KLaHf2O6 (Fm-3m): dependence of the band gap on pressure

Target: a band gap of 3.30 eV (tolerance 0.01 eV) for KLaHf2O6 (Fm-3m), adjusted through the pressure. Method: r2SCAN+D3(BJ), the unnamed code. Calculations are available only at 0, 3, 6, 9 and 12 GPa.

The search starts at 0 GPa, with a result of 3.22 eV. An end setting was used first and its value is too low. Only one side is left to search, and 3 GPa comes next, with 3.30 eV. With this result inside the tolerance, the search is complete. It required two runs.